The aim is to find the biaxial strain in the (001) plane at which the band gap of NbNO (I4_1md) reaches 0.91 eV, to within 0.01 eV. This is determined from calculations with PBEsol in GPAW. Calculations are available only at -1.5, 0, +1.5 and +3 %.

A first run at 0 % yields 1.02 eV.
This is too high, and a single run does not show which way to move, so a second run is made at +3 %. It gives 0.91 eV.
This lies within the tolerance, so the search ends here.